We seek the biaxial strain in the (0001) plane at which MoN (NiAs type) has a mean nearest-neighbour distance of 2.184 Å. A deviation of 0.001 Å is accepted. The mean nearest-neighbour distance is calculated with PBE, using the unnamed code. Runs are possible at 0, +0.75, +1.5 and +2.25 %, and at no other setting.

The first setting is 0 %. It gives 2.178 Å.

The current value is too low. We recall that stretching a crystal usually moves its atoms apart. This points to +0.75 % as the next setting, and the calculation gives 2.184 Å. This lies within the tolerance of the target, so the search ends.